# Selection from films with (11-20) faces by ionisation energy

The aim is to find, among 10 films with (11-20) faces, one with an ionisation energy of 7.5 eV, within 0.1 eV. Candidates are calculated one by one with r2SCAN in the unnamed plane-wave code.

Candidates and their band gap, from prior calculations:

| candidate | crystal structure | film | band gap (eV) |
|---|---|---|---|
| LiNbO3(11-20) | R3c | 7.8 Å | 3.4 |
| ScAlGaN3(11-20) | P3m1 | 6.4 Å | 2.3 |
| AlGaIn3Sb5(11-20) | R3m | 9.0 Å | 1.0 |
| Sc3AlN4(11-20) | R-3m | 6.2 Å | 1.5 |
| Zn2Cd3Se2S3(11-20) | R3m | 8.1 Å | 2.1 |
| GaAgBrN(11-20) | R3m | 5.0 Å | 0.9 |
| Al2CS(11-20) | R3m | 8.7 Å | 0.9 |
| Mg3N2(11-20) | R-3c | 5.4 Å | 0.5 |
| KCaCO3F(11-20) | P-6m2 | 12.9 Å | 4.7 |
| Al2In2P3N(11-20) | P3m1 | 3.8 Å | 2.4 |

Earlier results for films with (11-20) faces show that those with a larger band gap mostly have a higher ionisation energy. This guides the choice.

The first candidate is Zn2Cd3Se2S3(11-20), with a calculated ionisation energy of 6.1 eV. The result falls short of the target. Next is a crystal with a larger band gap, LiNbO3(11-20) (3.4 eV), which gives 7.5 eV. This is the crystal sought, and the search ends.